At which strain along [1-100] under uniaxial stress does the uniaxial stress of Co7Pd3 (P3m1) reach 2.298 GPa, to within 0.200 GPa? Calculations with MEAM in LAMMPS 22 Jul 2025 can answer that. The calculations can only be run at a fixed set of settings: -1, -0.5, +0.5 and +1 %.

The first run, at -0.5 %, gives -1.130 GPa. It is well established that more stretching needs more tensile stress. Given that the current value is too low, +0.5 % is the natural next choice, and it yields 1.108 GPa. A linear estimate puts the target at about +1.03 %. With +1 % as the closest available setting, the calculation returns 2.180 GPa. That meets the target within the tolerance, so no further runs are needed.